This entry records a search for the thickness of a film with (001) faces that brings the electron affinity of MgTa2O6 (P4_2/mnm) to 5.709 eV, with a tolerance of 0.050 eV. Each run uses PBEsol in Quantum ESPRESSO 7.5. Calculations are available only at 4.6, 9.2, 13.8 and 18.4 Å.

The initial calculation, at 13.8 Å, returns 4.738 eV.

Too low, but with only one point the direction is unclear. A second run at 18.4 Å gives 4.725 eV.

Reversing direction, the next run at 9.2 Å gives 4.922 eV.

The last step went the right way but not far enough, so the next run is at 4.6 Å. It gives 5.703 eV.

With 5.703 eV at 4.6 Å, the target of 5.709 eV is reached. In total, four runs were made.